**Selection of a crystal with a target Fermi velocity from crystals that contain tungsten**

Among 10 crystals that contain tungsten, the one with a Fermi velocity of 3.46 ×10⁵ m/s, within 0.10 ×10⁵ m/s, is sought. The Fermi velocity is calculated with MS2 in GPAW 26.7.0 for one candidate at a time. The geometries are those obtained from an earlier relaxation with PBEsol.

The mean atomic mass of each candidate is already known and is listed in the following table.

```
candidate         mean atomic mass (u)
GaPt2W (Heusler)                   161
Co2W (P-3m1)                       101
WSiGe (I4mm)                        95
WMo2 (CdI2 type)                   125
WMoC (P3m1)                         97
Al3W (I4/mmm)                       66
WSiC2 (R3m)                         59
TiWN2 (P-6m2)                       65
WP (I4_1md)                        107
Ga3W (I4/mmm)                       98
```

Candidates are selected using a trend found in earlier results for crystals that contain tungsten: those with a higher mean atomic mass mostly have a higher Fermi velocity. The search starts with GaPt2W, which gives 4.67 ×10⁵ m/s. A lower mean atomic mass is sought in the next candidate because the last result lies above the target. This leads to WMo2, with 125 u, which gives 7.81 ×10⁵ m/s. The result for WMo2 moved away from the target, contrary to the rule of thumb, which shows that the mean atomic mass is not the only factor. The search is continued. A lower mean atomic mass is sought in the next candidate because the last result lies above the target. This leads to WSiC2, with 59 u, which gives 3.44 ×10⁵ m/s. The search ends here, since this crystal reaches the target of 3.46 ×10⁵ m/s within the tolerance after three runs.